# Finding the share of Ga replaced by In that gives AlGa2SbAs2 (P3m1) a chosen lattice parameter a

At which share of Ga replaced by In does the lattice parameter a of AlGa2SbAs2 (P3m1) reach 4.3066 Å, within 0.0090 Å? Calculations with PBEsol in the unnamed code answer this. The search is limited to the settings 0, 16.7, 66.7, 83.3 and 100 %, since runs are possible there and nowhere else.

The first run, at 0 %, gives 4.1139 Å.
The result of the first run, taken at an end of the available settings, is too low. This leaves the settings on one side only. With 66.7 %, the calculation gives 4.2404 Å.
The target is still ahead in the same direction. The next run is at 100 %. It gives 4.3026 Å.
This is within the tolerance. The search is complete.

For reference, the runs described so far are listed below in their original order.

| share replaced (%) | a (Å) |
|---|---|
| 0 | 4.1139 |
| 66.7 | 4.2404 |
| 100 | 4.3026 |